Calculations with revPBE in SIESTA are made one candidate at a time, to find which of 13 crystals that contain ruthenium has a maximum zone-centre phonon frequency without LO shift of 249 cm⁻¹, within 9 cm⁻¹.

As a starting point, here is the volume per atom of each candidate from earlier calculations.

<table>
<tr><th>candidate</th><th>structure</th><th>volume per atom (Å³)</th></tr>
<tr><td>RuSi</td><td>CsCl type</td><td>12.836</td></tr>
<tr><td>Al2Ru</td><td>P-3m1</td><td>15.184</td></tr>
<tr><td>Ni3Pd2RuSi3</td><td>Amm2</td><td>12.857</td></tr>
<tr><td>ZrRu</td><td>CsCl type</td><td>17.739</td></tr>
<tr><td>ZnNiRu2</td><td>P4/mmm</td><td>13.385</td></tr>
<tr><td>HfRu</td><td>CsCl type</td><td>17.377</td></tr>
<tr><td>TiTaRu2</td><td>Heusler</td><td>15.569</td></tr>
<tr><td>RuMoN2</td><td>P-3m1</td><td>10.142</td></tr>
<tr><td>AlRu</td><td>CsCl type</td><td>13.690</td></tr>
<tr><td>TiRu</td><td>CsCl type</td><td>14.895</td></tr>
<tr><td>BaRu2Bi2</td><td>I4/mmm</td><td>27.510</td></tr>
<tr><td>IrRu</td><td>CsCl type</td><td>14.916</td></tr>
<tr><td>IrRu</td><td>P4/mmm</td><td>14.238</td></tr>
</table>

For crystals that contain ruthenium, earlier calculations suggest that the maximum zone-centre phonon frequency without LO shift is mostly lower when the volume per atom is larger. The choice of candidates follows that trend. The search starts with IrRu (P4/mmm), which gives 160 cm⁻¹. Below the target, then. Next in line is RuMoN2, chosen for its smaller volume per atom of 10.142 Å³, and it gives 513 cm⁻¹. Going by a straight line through the last two results, the target should sit at a volume per atom of about 13.205 Å³. Next comes ZnNiRu2 (13.385 Å³), giving 245 cm⁻¹. This crystal fits, and the search ends here.